Calculations with PBE in CP2K 2026.2 are used to determine the shear strain between [110] and [001] at which NbRu (P4/mmm) has a mean nearest-neighbour distance of 2.707 Å, within 0.002 Å. Because the runs were restricted to 0, +1.2, +2.4 and +3.6 %, intermediate settings are not considered here.

Starting at +1.2 %, the calculation returns 2.739 Å.

A second run at 0 % serves to find the direction, as the first value is too high. This run yields 2.755 Å.

A straight line through the last two runs reaches the target at about +3.6 %. The nearest available setting is +3.6 %, which gives 2.707 Å.

With this value inside the tolerance, no further runs are needed.